## Selection of a crystal by volume per atom from crystals that contain bromine

Which of 8 crystals that contain bromine has a volume per atom of 22.70 Å³, within 0.70 Å³? To answer this, r2SCAN calculations in VASP were run for one candidate at a time.

The mean atomic mass of each candidate was already known and is listed below.

| candidate | structure | mean atomic mass (u) |
|---|---|---|
| K2PbBrF6 | Fm-3m | 48 |
| CsMgBr3 | P6_3/mmc | 79 |
| CsSn2AsBr2 | P-6m2 | 101 |
| NaCuBr2 | R-3m | 62 |
| CsCdI2Br | P4/mmm | 116 |
| Mg2FeBr6 | Fm-3m | 65 |
| Cs4Au4I7Br5 | Cmm2 | 130 |
| K2WBr5Cl | I4mm | 77 |

For crystals that contain bromine, earlier results indicated that the volume per atom was mostly larger when the mean atomic mass was higher. Candidates were picked on that basis.

First, Cs4Au4I7Br5 was calculated. Its volume per atom came out as 39.29 Å³.

Above target, so the search moved to a lower mean atomic mass: Mg2FeBr6 (65 u) gave 26.97 Å³.

Too high. A lower mean atomic mass was sought, and K2PbBrF6, at 48 u, gave 22.50 Å³.

This was the crystal sought, and the search for 22.70 Å³ ended after three runs.